**Search over biaxial strain in the (001) plane for a target band gap in ScPO4 (I-4)**

At which biaxial strain in the (001) plane does the band gap of ScPO4 (I-4) come to 6.804 eV, within 0.007 eV? This is determined by calculations with HSEsol in the unnamed code. Relaxation of the structures had been done separately with PBE. Runs can only be made at the following settings: 0, +0.8, +1.6 and +2.4 %.

The first run, at +0.8 %, gives 6.778 eV. Since the value is too low and one run does not show the trend, the next run is at +2.4 %. Result: 6.657 eV. Wrong direction. Going back past the earlier setting to 0 % gives 6.805 eV. The search ends here, since the result is close enough to the target. Total: three runs.